We search 13 crystals of three elements for a density of 7.4 g/cm³, within 0.2 g/cm³, running PBE+D3(BJ) in GPAW 26.7.0 on a single candidate at each step.

We already know the mean atomic mass of each candidate. The values follow.

| candidate | structure | mean atomic mass (u) |
|---|---|---|
| Ga4Se3S | P3m1 | 68.48 |
| MgCd3S4 | Amm2 | 61.22 |
| LiGaGe | P6_3mc | 49.76 |
| ReSnSe4 | P-6m2 | 103.47 |
| NbPF | P-6m2 | 47.63 |
| TaInSe4 | P-6m2 | 101.94 |
| Ti2I3Cl3 | Pm | 72.85 |
| InCuSn | I4mm | 99.03 |
| CaHBr | P4/nmm | 40.33 |
| Al4Se3S | P-6m2 | 47.11 |
| LiICl2 | R-3m | 51.19 |
| Hf2VS6 | C2/m | 66.70 |
| Ti3TaTe8 | P-3m1 | 112.11 |

For crystals of three elements, earlier results indicate that the mean atomic mass and the density mostly rise together. The search therefore picks candidates by their mean atomic mass.

We start with Ti2I3Cl3, which gives 4.1 g/cm³. The result lies below the target. We move to a higher mean atomic mass and take ReSnSe4 (103.47 u), which yields 7.7 g/cm³. Joining the last two results by a straight line gives a mean atomic mass of roughly 100.92 u. We take TaInSe4 (101.94 u), the nearest candidate left, and obtain 7.5 g/cm³. The search therefore ends with this crystal as the one sought.